In this example we have 16 crystals that contain magnesium and want to find one whose Debye temperature is 487 K, within 10 K. The Debye temperature is calculated for one candidate at a time, using rigid-ion Morse in LAMMPS. The volume per atom of each candidate is already known from earlier calculations, and the table below lists it.

| candidate | structure | volume per atom (Å³) |
|---|---|---|
| Mg4NiO5 | C2/m | 9.5 |
| Mg2Ge3O8 | C2/m | 10.6 |
| MgZn4O5 | P6_3mc | 11.7 |
| Mg2Si2GeO8 | C2/m | 10.5 |
| Mg3ZnSn2O8 | R-3m | 11.5 |
| Mg2TiSn3O10 | Cm | 12.6 |
| Mg3ZnSi2O8 | P-3m1 | 10.7 |
| MgCo3O4 | Cm | 12.0 |
| Mg2Zn3O5 | Cm | 11.8 |
| Mg3ZnSn2O8 | Pm | 11.1 |
| Mg3CoO4 | Pm | 12.0 |
| MgTi2NiO6 | R3 | 10.5 |
| Mg2SiSnO6 | Cc | 11.0 |
| Mg4SiGeO8 | I-4 | 12.0 |
| Mg2Zn5O7 | R3m | 11.8 |
| MgZrTiO5 | Cmc2_1 | 12.7 |

We can let earlier results guide the search. Among crystals that contain magnesium, those with a larger volume per atom have mostly shown a lower Debye temperature.

A first calculation for MgZn4O5 gives 397 K. To bring the value up toward the target, we pick a crystal with a smaller volume per atom, namely Mg2SiSnO6 with 11.0 Å³. It yields 557 K. Estimate by straight line: volume per atom ≈ 11.3 Å³. Next Mg3ZnSn2O8 (R-3m) (11.5 Å³): 457 K. From a linear estimate based on the last two results, the target lies at a volume per atom of about 11.3 Å³. Among those left, Mg3ZnSn2O8 (Pm) is nearest (11.1 Å³) and gives 485 K. This crystal therefore meets the target of 487 K within the tolerance, and the search stops after four runs.